At which pressure does the mean nearest-neighbour distance of CaGeH2O4 (I-42d) reach 1.408 Å, within 0.001 Å? We answer this with r2SCAN calculations in VASP 6.6.1. Only 0, 3, 6 and 9 GPa can be chosen as settings for a run.

The starting run at 0 GPa comes out at 1.430 Å. So far the result is too high. We know that pressure usually brings the atoms closer together, and this tells us which side to move to. The next setting is 3 GPa, and it gives 1.422 Å. Drawing a straight line through the last two points, we expect the target at about 8.2 GPa. At 9 GPa, the nearest setting we can use, the result is 1.408 Å. This is close enough to 1.408 Å, so the search is complete after three runs.